The share of Ge replaced by Sn at which Si5Ge3 (Amm2) attains a given shear modulus

A search was made for the share of Ge replaced by Sn at which the shear modulus of Si5Ge3 (Amm2) equals 64.26 GPa to within 1.00 GPa, using r2SCAN as implemented in VASP. Calculations are available only at 0, 33.3, 66.7 and 100 %, so the search is confined to these settings.

The first calculation, at 33.3 %, gives 57.08 GPa.

Since the value falls short of the target and one run gives no indication of direction, the next calculation is placed at 0 %, yielding 64.86 GPa.

That result falls within the tolerance, which brought the search to an end.